Determination of the pressure that yields a target volume per atom in SrSnO3 (cubic perovskite)

At which pressure does the volume per atom of SrSnO3 (cubic perovskite) come to 12.726 Å³, within 0.030 Å³? This is determined from r2SCAN calculations carried out in VASP. Within the present scheme, calculations are possible exclusively at 0, 2.5, 5 and 10 GPa.

The initial run is made at 0 GPa and yields 13.419 Å³.

The current value is too high. It is known that pressure lowers the volume per atom. The search therefore moves to 2.5 GPa, which yields 13.230 Å³.

A straight line through the last two runs reaches the target at about 9.2 GPa. The nearest available setting, 10 GPa, gives 12.738 Å³.

Since this is within the tolerance, the search terminates here, having required three runs.

The runs described above are listed below in the order in which they were performed.

```
pressure (GPa)	volume per atom (Å³)
0	13.419
2.5	13.230
10	12.738
```